To find the biaxial strain in its plane at which Sn2TeSe (single layer) has a minimum direct gap of 0.944 eV (within 0.010 eV), calculations were run with PBEsol using PySCF 2.15.1. The calculations use structures that had first been relaxed with HSE06. The data set contains runs for -1, 0, +1 and +2 %, and for no other settings.

The first run, at 0 %, gives 0.870 eV. Since the value is too low and the direction is not yet known, a second run is made at -1 %. The result is 0.793 eV. From a straight line through the last two points, the target lies at about +1.0 %. The run at +1 %, which is closest to that, gives 0.941 eV. That lies close enough to the target of 0.944 eV, so no further runs are needed.